**Target lattice parameter a of Si5Ge7 (Cm) reached through the share of Si replaced by In**

For Si5Ge7 (Cm), the share of Si replaced by In giving a lattice parameter a of 14.72 Å (within 0.01 Å) is determined by a series of LDA runs in VASP 6.6.1. No settings other than 0, 6.67, 10 and 20 % were considered in the runs.

The first calculation, at 0 %, results in 14.56 Å. A value that is too low was obtained in the first run, which used the extreme setting. Only one side is therefore left, and 6.67 % is run next, giving 14.64 Å. Linear estimation from the last two results gives about 13.3 %. At 10 %, the nearest setting available, 14.72 Å is obtained. This result lies within the tolerance, so no further runs are made.